### Search over biaxial strain in the (0001) plane for a target mean nearest-neighbour distance in TiSnPb2O6 (R3m)

Calculations with PBE in VASP were run to find the biaxial strain in the (0001) plane that brings the mean nearest-neighbour distance of TiSnPb2O6 (R3m) to 2.0838 Å, within 0.0005 Å. At present, runs can be set up at -2, -1, 0, +1 and +2 % only.

With the first setting, 0 %, the value is 2.0882 Å. It is known that stretching a crystal usually moves its atoms apart. As the current value is too high, the next setting is -2 %, and it gives 2.0840 Å. With this, the search is complete after two runs.